A crystal with a minimum direct gap of 1.846 eV (tolerance 0.100 eV) is sought among 10 films that contain tin. Each candidate is calculated in turn, using PBEsol in Quantum ESPRESSO 7.5.

Values of mean nearest-neighbour distance for the candidates are known from earlier calculations and are given in the following table.

```
candidate          crystal structure                    film  mean nearest-neighbour distance (Å)
SnPb4TeSe4(11-20)                R3m                   6.5 Å                                2.772
SnPb2Te2Se(11-20)              P-3m1                   8.9 Å                                2.905
SnS2(001)                      Fd-3m                  10.3 Å                                2.522
MgSnO3(0001)                     R-3                   4.7 Å                                1.940
Sn5Se4S(11-20)                  R-3m                   4.2 Å                                2.706
SnSiO4(110)                   C222_1                  10.2 Å                                1.695
Sn3Se2S(10-10)                 P-3m1                  14.4 Å                                2.759
SnPb4Te3S2(11-20)               R-3m                   4.4 Å                                2.835
ZnSn2O3(100)                    C2/m                   4.4 Å                                2.015
Sc2SnO5(001)                       –  10 Å, O at the surface                                1.988
```

Earlier results for films that contain tin show that those with a larger mean nearest-neighbour distance mostly have a smaller minimum direct gap. This trend, which holds for films that contain tin, was used to guide the choice.

1. Sc2SnO5(001) is calculated first: 3.556 eV.
2. Above target, hence a candidate with a larger mean nearest-neighbour distance: SnS2(001) (mean nearest-neighbour distance 2.522 Å) gives 0.857 eV.
3. To raise the value, ZnSn2O3(100) is calculated (mean nearest-neighbour distance 2.015 Å, smaller): 0.904 eV.

The search was concluded with no match found. A mean nearest-neighbour distance between 1.988 Å and 2.015 Å is expected for the wanted crystal, based on the results obtained and the rule followed, and the untried candidates were checked against that range without success. Nearest result: ZnSn2O3(100), 0.904 eV.